Which biaxial strain in the (010) plane gives BaTiO3 (Amm2) the wanted volume per atom

For BaTiO3 (Amm2), we vary the biaxial strain in the (010) plane and calculate the volume per atom with PBE in VASP 6.6.1 until it meets 12.9 Å³, within 0.1 Å³. For this question, the workflow performs runs at -4.5, -3, -1.5 and 0 % and at no intermediate setting.

The first run, at -4.5 %, gives 12.6 Å³. The value so far is too low. Since stretching a crystal usually gives it more volume, the search moves to -3 %, which gives 12.9 Å³. That is within the tolerance, which ends the search after two runs.